The aim is to find the strain along [010] under uniaxial stress at which Ge8Te3Se4S (Pm) has a minimum direct gap of 0.66 eV, within 0.01 eV. Each run is an r2SCAN calculation in VASP. Relaxation of the structures was done earlier, using rev-vdW-DF2. Only 0, +1.5, +3 and +4.5 % are possible as settings for the runs.

The first run, at 0 %, gives 0.57 eV. The first run used a setting at one end of the range, and its result was too low. Only settings on one side of it remain. The next run uses +3 % and gives 0.68 eV. Since the target falls between the values at 0 % and +3 %, the next setting is +1.5 %. It gives 0.63 eV. The target of 0.66 eV lies between the results for +1.5 % and +3 %, which are neighbouring settings. Neither result is within the tolerance. The closer one is +3 %, with 0.68 eV. A straight line between the two results reaches the target at about +2.4 %.